The question is which pressure brings the mean nearest-neighbour distance of TiH2 (I4/mmm) to 1.8643 Å within 0.0020 Å. I calculate this with r2SCAN+rVV10 in VASP. Only the settings 0, 3, 6, 9 and 12 GPa can be calculated here.

The run at 0 GPa comes first and gives 1.9064 Å. So far the result is too high, and pressure usually brings the atoms closer together. I therefore tried 6 GPa next and got 1.8834 Å. The last two runs, joined by a straight line, point to about 11.0 GPa. I take 12 GPa as the nearest setting and obtain 1.8634 Å. It meets the target of 1.8643 Å within the tolerance, so I made no further runs.